Search among crystals with the antifluorite structure for a target bulk modulus

We search 12 crystals with the antifluorite structure for a bulk modulus of 47 GPa within 5 GPa. The bulk modulus of each candidate is calculated separately with SevenNet-0 in SevenNet. The table below gives the formation energy of each candidate. All values come from earlier calculations.

```
candidate  formation energy (eV/atom)
Mg2Pb                          −0.051
In2Au                          −0.248
Al2Au                          −0.449
Fe2Ni                           0.484
Mg2Sn                          −0.185
Mg2Ge                          −0.279
Hf2Co                          −0.116
Pd2Si                          −0.659
Mg2Sb                          −0.250
Co2P                           −0.573
Al2Pt                          −0.950
Al2Ni                          −0.523
```

Earlier results are available for crystals with the antifluorite structure. They show that the bulk modulus mostly falls as the formation energy rises, so a higher formation energy points to a lower bulk modulus. This guides the selection.

Starting with Mg2Sn, the result is 37 GPa.

This result is too low, so the next candidate should have a lower formation energy. It is In2Au, with a formation energy of −0.248 eV/atom, and gives 47 GPa.

This crystal is the one that was sought. Its value matches the target of 47 GPa within the tolerance.